Which of 15 crystals that contain titanium has a density of states near the Fermi level of 0.71 states/eV per atom, within 0.02 states/eV per atom? Calculations with HSE12s in the unnamed code are run for one candidate at a time. Earlier calculations give the mean nearest-neighbour distance of each candidate. The values are listed below.

```
candidate           mean nearest-neighbour distance (Å)
Ti2Pb2O5 (P4/mmm)                                  2.12
TiTaSi4 (F222)                                     2.53
Ti2Ni (I4/mcm)                                     2.52
TiAl3 (Cu3Au type)                                 2.80
Sr2Ti2O5 (P4/mmm)                                  2.11
TiNbSi4 (F222)                                     2.53
Ti2N (I4_1/amd)                                    2.03
TiNi3 (Cu3Au type)                                 2.51
TiAl5 (C2/m)                                       2.76
TiIr3 (Cu3Au type)                                 2.70
TiMoSi4 (F222)                                     2.49
TiTaMo4 (Cmmm)                                     2.69
TiWSi4 (F222)                                      2.49
Ti3In (P4/mmm)                                     2.83
TiCu (P4/nmm)                                      2.60
```

For crystals that contain titanium, those with a larger mean nearest-neighbour distance have mostly shown a higher density of states near the Fermi level in earlier results. The choice of the next candidate follows this pattern.

For the first candidate, TiTaSi4, the density of states near the Fermi level is 0.21 states/eV per atom.

The target lies above this value. The next crystal should have a larger mean nearest-neighbour distance, and TiAl3, at 2.80 Å, is chosen. Its result is 0.49 states/eV per atom.

Too low a value calls for a larger mean nearest-neighbour distance. The candidate Ti3In, with 2.83 Å, is calculated next and gives 0.70 states/eV per atom.

This crystal is therefore the one sought, and the search ends.